### Tuning the density of Cd5SeS4 (R3m) by biaxial strain in the (0001) plane

Here we look for the biaxial strain in the (0001) plane at which the density of Cd5SeS4 (R3m) equals 4.991 g/cm³, within 0.006 g/cm³, based on PBEsol calculations in VASP. Runs are available only at the following settings: -1, -0.5, 0, +0.5 and +1 %.

The first run, at -1 %, gives 5.073 g/cm³. Going to -0.5 % is the natural next step, because the value is too high and stretching a crystal usually lowers its density. The run at -0.5 % gives 5.045 g/cm³. A linear estimate based on the last two runs suggests +0.46 %. Since +0.5 % is the nearest setting available, that is where the next run goes. It gives 4.990 g/cm³. The result lies within the tolerance, and the search is finished.